## Locating a crystal with a chosen mean nearest-neighbour distance among crystals of four elements

We look for a crystal among 12 crystals of four elements whose mean nearest-neighbour distance is 2.140 Å, to within 0.040 Å. Each candidate is calculated separately with MACE-MPA-0, using MACE.

Each candidate is listed below with its mean atomic mass, which is known in advance.

| candidate | structure | mean atomic mass (u) |
|---|---|---|
| AuPdSn6Bi2 | C2 | 143.4 |
| MgCd3Se3S | R3m | 78.8 |
| GaIn3SbAs3 | Pmm2 | 95.1 |
| LuYSi2O7 | C2/m | 39.3 |
| CoNiOsSi6 | P3m1 | 52.9 |
| CaZn2Cd3O6 | P3m1 | 50.3 |
| Zn2Cd3SnO6 | P3m1 | 56.9 |
| HfSiSnC | P3m1 | 84.3 |
| Sr2NbAlO6 | I4/m | 39.1 |
| BaInAuAs2 | P3m1 | 119.8 |
| Mg2ZrSiO6 | R3 | 26.4 |
| ScInC3N6 | R3c | 25.4 |

Earlier results for crystals of four elements show that those with a higher mean atomic mass mostly have a larger mean nearest-neighbour distance. This guides the choice of the next candidate.

1. Run 1: LuYSi2O7, which gives 1.750 Å.
2. The value falls short of the target. A candidate with a higher mean atomic mass is HfSiSnC (84.3 u), and its result is 2.253 Å.
3. A straight line through the last two results puts the target at a mean atomic mass of about 74.2 u. Of the remaining candidates, MgCd3Se3S (78.8 u) comes nearest. It gives 2.617 Å.
4. Contrary to the rule of thumb, MgCd3Se3S took us further from the target. The mean atomic mass evidently does not decide everything, and the search goes on. We are above the target and go to a lower mean atomic mass: the calculation for CoNiOsSi6, with a mean atomic mass of 52.9 u, yields 2.340 Å.
5. Too high. The next candidate should have a lower mean atomic mass, so we take CaZn2Cd3O6, whose mean atomic mass is 50.3 u. Result: 2.116 Å.

This value matches the target of 2.140 Å, so the crystal is the one sought, and we stop here.